# Sifting through crystals of space group P-6m2 that contain indium in pursuit of a given density

Calculations with SevenNet-l3i5 in SevenNet, made one candidate at a time, are used to find which of 9 crystals of space group P-6m2 that contain indium reaches a density of 6.185 g/cm³, within 0.100 g/cm³. For every candidate, the mean atomic mass is known in advance:

```
candidate,mean atomic mass (u)
In2CdSnO6,55.68
InAgAu2,154.16
AlIn3,92.86
In2CdSiO6,46.61
RbIn6Au4,142.02
MgTiInC,49.75
HfZnIn2O6,56.95
In2CdGeO6,51.07
MgHfInC,82.41
```

Among crystals of space group P-6m2 that contain indium, a higher mean atomic mass has usually gone hand in hand with a higher density. That pattern steers the search.

The first candidate is In2CdSnO6, with a density of 6.483 g/cm³. Since the value is above the target, a crystal with a lower mean atomic mass comes next. In2CdGeO6, whose mean atomic mass is 51.07 u, yields 6.253 g/cm³. This crystal is the one the search set out to find.